This page tracks a search through 9 crystals that contain silicon for a minimum direct gap of 1.82 eV within 0.20 eV, with each candidate calculated separately in the unnamed code at the r2SCAN level.

For each candidate, the mean nearest-neighbour distance is known from earlier work, and the table below summarises it.

| candidate | structure | mean nearest-neighbour distance (Å) |
|---|---|---|
| Si5Ge3 | Cm | 2.3758 |
| SiO2 | P6_322 | 1.6064 |
| Si3GeO8 | P2/m | 1.7850 |
| ZnSiN2 | R3m | 1.7735 |
| Zr2TiSiO8 | Cmmm | 1.8856 |
| Si5Ge3 | P-43m | 2.3784 |
| SiO2 | Imma | 1.6040 |
| Si6GeC5 | P31m | 1.9381 |
| MgSi2SnO7 | C2 | 1.6992 |

For crystals that contain silicon, earlier results suggest that the mean nearest-neighbour distance and the minimum direct gap mostly move in opposite directions, so those with a larger mean nearest-neighbour distance tend to have a smaller minimum direct gap. This guides the choice.

1. The search begins with SiO2 (P6_322), at 6.22 eV.
2. The target lies below this value. The next crystal should have a larger mean nearest-neighbour distance, and Si5Ge3 (Cm), at 2.3758 Å, is chosen. Its result is 1.05 eV.
3. Because the result is too low, we choose Si6GeC5 next, whose mean nearest-neighbour distance of 1.9381 Å is smaller. Its value is 1.86 eV.

This crystal therefore fulfils the search, which ends after three runs.